This memo tracks a search over 13 crystals of space group C2/m. Target band gap: 4.31 eV, within 0.20 eV. Runs use r2SCAN in VASP, one crystal at a time. Before these calculations, the structures were relaxed with PBEsol. The table lists the known mean atomic mass of each candidate.

```json
[
  {"candidate": "W3MoSi8", "mean atomic mass (u)": 72.7},
  {"candidate": "Li4BrCl3", "mean atomic mass (u)": 26.8},
  {"candidate": "Ta2V2CN3", "mean atomic mass (u)": 64.7},
  {"candidate": "Gd2O3", "mean atomic mass (u)": 72.5},
  {"candidate": "Y2ScAlN4", "mean atomic mass (u)": 38.2},
  {"candidate": "Cr3Se4", "mean atomic mass (u)": 67.4},
  {"candidate": "Li5TaO5", "mean atomic mass (u)": 26.9},
  {"candidate": "Cu7AgO4", "mean atomic mass (u)": 51.4},
  {"candidate": "Nb2O5", "mean atomic mass (u)": 38.0},
  {"candidate": "FeRu5Sn6", "mean atomic mass (u)": 106.1},
  {"candidate": "Na3InCo2O6", "mean atomic mass (u)": 33.1},
  {"candidate": "TaW", "mean atomic mass (u)": 182.4},
  {"candidate": "Ti6CN5", "mean atomic mass (u)": 30.8}
]
```

Earlier results for crystals of space group C2/m show that a higher mean atomic mass mostly goes with a smaller band gap. This guides the choice.

First candidate: FeRu5Sn6. Its band gap is 0.00 eV.

The result is below target. We move to a lower mean atomic mass and pick Li4BrCl3 (26.8 u). Result: 6.54 eV.

A straight line through the last two results puts the target at a mean atomic mass of about 53.8 u. Of those left, Cu7AgO4 comes nearest (51.4 u). It gives 0.72 eV.

Linear estimate from the last two results: mean atomic mass near 36.2 u. Closest remaining candidate: Nb2O5, at 38.0 u. Result: 2.56 eV.

Below target. Next candidate: Ti6CN5, whose mean atomic mass is lower at 30.8 u. Result: 0.00 eV.

Ti6CN5 breaks the rule of thumb. Its result is further from the target, so the mean atomic mass alone is not enough. The search continues. Since the value is too low, a candidate with a lower mean atomic mass is chosen. Li5TaO5 (26.9 u) gives 4.29 eV.

This is the crystal in question, and the search is done.